The share of Se replaced by S is sought at which the density of P2Se3 (C2/m) comes to 4.503 g/cm³, to within 0.100 g/cm³. Runs use PBE+D3(BJ) with the unnamed code. Calculations are available only at 0, 16.7, 66.7, 83.3 and 100 %.

Starting at 100 %, the run gives 2.813 g/cm³.

A value below the target at the end of the range leaves only one direction open. The run with 66.7 % comes next and gives 3.509 g/cm³.

By linear estimate from the last two runs, the target lies near 19 %. The run at 16.7 %, the closest setting available, gives 4.437 g/cm³.

The result lies within the tolerance, and the search stops here.

In the following table, the runs are listed in the order in which they were carried out.

```
share replaced (%),density (g/cm³)
100,2.813
66.7,3.509
16.7,4.437
```